## Selecting from elemental crystals by minimum optical phonon frequency

The task is to find, among 8 elemental crystals, a crystal whose minimum optical phonon frequency is 156 cm⁻¹, with a tolerance of 4 cm⁻¹. Each candidate is calculated in turn using PBE in ABINIT 10.8.3.

Previous calculations provide the volume per atom of each candidate, and the table below gathers them together.

| candidate | volume per atom (Å³) |
|---|---|
| Tl (hcp) | 31.4 |
| Re (hcp) | 14.9 |
| Ge (P6_3/mmc) | 23.9 |
| Si (P6_3/mmc) | 20.4 |
| Li (hcp) | 20.2 |
| C (P6_3/mmc) | 5.7 |
| Si (Ia-3) | 18.5 |
| Te (P3_221) | 34.7 |

Since earlier results for elemental crystals show the minimum optical phonon frequency mostly to be lower when the volume per atom is larger, the candidates are chosen with this in mind. The first candidate is Ge, whose minimum optical phonon frequency comes out as 50 cm⁻¹. The result is below the target. We therefore move to a smaller volume per atom and take Si (Ia-3) (18.5 Å³), which gives 155 cm⁻¹. The result fits the target, so this is the crystal in question. In all, two runs were made.